This entry looks for a surface energy of 0.359 J/m², to within 0.080 J/m², among 14 films with (0001) faces, calculating one candidate at a time with PET-MAD-S 1.6 in UPET 0.3.1. Previous calculations give these mean nearest-neighbour distances for the candidates.

```
candidate,crystal structure,film,mean nearest-neighbour distance (Å)
HfSn2(0001),P6_222,5.1 Å,2.9043
Ni3S2(0001),R32,4.7 Å,2.1772
GeSb2Te4(0001),R-3m,12.9 Å,2.9832
LiAg3(0001),P6_3/mmc,11.7 Å,2.8280
VSi2(0001),P6_222,10.6 Å,2.4584
In2O3(0001),R-3c,7.4 Å,2.0628
Zr2HfS6(0001),P-3m1,8.7 Å,2.5676
GaP(0001),R-3m,12.7 Å,2.3345
Y2O3(0001),R-3c,5.1 Å,2.1103
Zr4HfSe10(0001),R-3m,15.0 Å,2.6953
BaSr4(0001),R-3m,17.2 Å,4.2612
NbGe2(0001),P6_222,4.5 Å,2.6227
W2Mo5(0001),R-3m,6.3 Å,2.5955
Li(0001),R-3m,7.4 Å,3.0194
```

Previous data on films with (0001) faces link a larger mean nearest-neighbour distance to a lower surface energy in most cases, and that steers which candidate comes next. Y2O3(0001) is calculated first and gives 1.552 J/m². Above target, so the next pick is HfSn2(0001), whose mean nearest-neighbour distance, 2.9043 Å, is larger. Result: 1.217 J/m². Too high. Next is Li(0001), which has a larger mean nearest-neighbour distance (3.0194 Å), giving 0.514 J/m². With the value too high, BaSr4(0001) comes next for its larger mean nearest-neighbour distance of 4.2612 Å, and it gives 0.364 J/m². Found it. This crystal meets the tolerance after four runs.